**Adjusting biaxial strain in its plane to reach a target ionisation energy for WSe2 (single layer)**

Goal: an ionisation energy of 5.266 eV for WSe2 (single layer), within 0.007 eV, by adjusting the biaxial strain in its plane. All runs use PBEsol in ABINIT. The workflow only runs at a fixed set of settings, so I can choose among 0, +1, +2 and +4 % and no other values.

The first run, at 0 %, gives 5.119 eV. Because the first run, at the end of the range, gave a value that was too low, I could only move in one direction. I chose +2 % and obtained 5.209 eV. A linear estimate from the last two runs puts the target near +3.3 %, so I run at +4 %, the closest setting available. It gives 5.265 eV. This result is close enough to the target of 5.266 eV, and I end the search after three runs.